### Finding a wanted maximum zone-centre phonon frequency without LO shift among crystals that contain germanium

The question is which of 9 crystals that contain germanium has a maximum zone-centre phonon frequency without LO shift of 215.8 cm⁻¹, within 20.0 cm⁻¹. I calculated the maximum zone-centre phonon frequency without LO shift for one candidate at a time, with MACE-MPA-0 in MACE 0.3.16.

I looked up the volume per atom for each candidate in earlier calculations. The table below lists them.

| candidate | volume per atom (Å³) |
|---|---|
| ZrPdSi2Ge2 (C2) | 16.8 |
| Ge5C7 (P3m1) | 11.6 |
| BaGeO3 (R-3m) | 13.7 |
| ZrHfGe2O8 (I-4) | 10.7 |
| BaGeO3 (P6_3mc) | 14.9 |
| ZrTaSiGe (Pmmm) | 17.5 |
| Ta6WGe7 (C2/m) | 17.7 |
| TlGeN2 (P6_3/mmc) | 17.0 |
| Na5InGe2 (P2_1/m) | 28.4 |

Among crystals that contain germanium, a larger volume per atom mostly goes with a lower maximum zone-centre phonon frequency without LO shift. That is what earlier results show. It guided my choice here. Ge5C7 came first. Its maximum zone-centre phonon frequency without LO shift is 1009.1 cm⁻¹. That is too high. So the next candidate has a larger volume per atom: Na5InGe2, at 28.4 Å³. It gives 216.8 cm⁻¹. Na5InGe2 reaches 216.8 cm⁻¹, close enough to 215.8 cm⁻¹. It took two runs in total.